We look for a band gap of 1.814 eV, within 0.070 eV, among 11 crystals of space group Cm, calculating one candidate at a time with r2SCAN+D4 in the unnamed code. The crystal structures were relaxed beforehand with another method, r2SCAN.

For guidance we use the mean atomic mass, which is known for all candidates:

<table>
<tr><th>candidate</th><th>mean atomic mass (u)</th></tr>
<tr><td>Ga7Sb4As3</td><td>85.7</td></tr>
<tr><td>Mg5HgSe2S4</td><td>50.7</td></tr>
<tr><td>Al4GaAs5</td><td>55.2</td></tr>
<tr><td>MgZn4HgSe2S4</td><td>64.4</td></tr>
<tr><td>CuAg2SeC3S2N3</td><td>41.7</td></tr>
<tr><td>ZnGaAgSe3</td><td>80.0</td></tr>
<tr><td>AlGa2In2P5</td><td>55.1</td></tr>
<tr><td>Zn5HgSe2S4</td><td>67.8</td></tr>
<tr><td>Cd6TeSe2S3</td><td>88.0</td></tr>
<tr><td>Ga5As4P</td><td>67.9</td></tr>
<tr><td>CaMg3Se4</td><td>53.6</td></tr>
</table>

Earlier results show a rule for crystals of space group Cm: if the mean atomic mass is higher, the band gap is mostly smaller. The choice follows this rule. Candidate one is Ga7Sb4As3, and its band gap is 0.246 eV. That is too low, so the next crystal should have a lower mean atomic mass: Al4GaAs5, with 55.2 u. It gives 1.801 eV. This is the crystal we were looking for.